We seek the biaxial strain in the (0001) plane at which Ga4Se3S (R3m) has a mean nearest-neighbour distance of 2.442 Å, to within 0.001 Å. The mean nearest-neighbour distance is calculated with PET-OMat-S+D3(BJ) using UPET 0.3.1. Consider only -1.6, -0.8, 0, +0.8 and +1.6 %, since runs at any other setting are not possible here.

We begin at 0 % and obtain 2.440 Å. The current result is too low. It is known that stretching a crystal usually moves its atoms apart. The search therefore moves to +0.8 %, which gives 2.446 Å. The search ends without a setting that meets the target 2.442 Å. The results for the neighbouring settings 0 % and +0.8 % bracket it, yet both lie outside the tolerance. Setting 0 % comes closest, with 2.440 Å. By linear interpolation, the target would be reached at about +0.27 %.